## Searching among crystals of four elements for a target band gap

Which of 12 crystals of four elements has a band gap of 5.17 eV, within 0.20 eV? To answer this, candidates are calculated one after another with HSE06@PBE in GPAW 26.7.0. All structures used here had first been relaxed with PBEsol. Each candidate's mean atomic mass is known in advance and is given in the following table.

```
candidate          mean atomic mass (u)
LiAlGeO4 (I-4)                     24.4
Al2Ga3InN6 (P31m)                  38.5
Na3LiC2O6 (Cm)                     16.3
Na2Li2SO (R3m)                     18.0
LiHf2BiO6 (R3)                     66.9
Ga3InB2P6 (P3m1)                   44.3
CsLuSn2O6 (I-42m)                  64.1
Mg2CdHgTe4 (Cm)                   109.0
SiGe2SnO8 (Cmm2)                   35.0
Na2PNO6 (Pm)                       18.7
K2NbSbO6 (Fm-3m)                   38.9
YAlGa2N4 (P3m1)                    38.9
```

For crystals of four elements, earlier results show that a higher mean atomic mass mostly goes with a smaller band gap, and the choice of candidates followed this trend. The first candidate is LiHf2BiO6, and its band gap comes out as 4.26 eV. Too low, so a crystal with a lower mean atomic mass is tried: Ga3InB2P6, at 44.3 u, which gives 0.88 eV. Contrary to the rule of thumb, the result for Ga3InB2P6 is further from the target. This means the mean atomic mass is not all that counts, and another candidate is needed. Since the value is too low, the next candidate is Na3LiC2O6, with a lower mean atomic mass of 16.3 u. Its result is 5.83 eV. A straight line through the last two results suggests a mean atomic mass near 20.0 u. Of those remaining, Na2PNO6 (18.7 u) is closest, and it gives 5.20 eV. This crystal is therefore the one the search was looking for.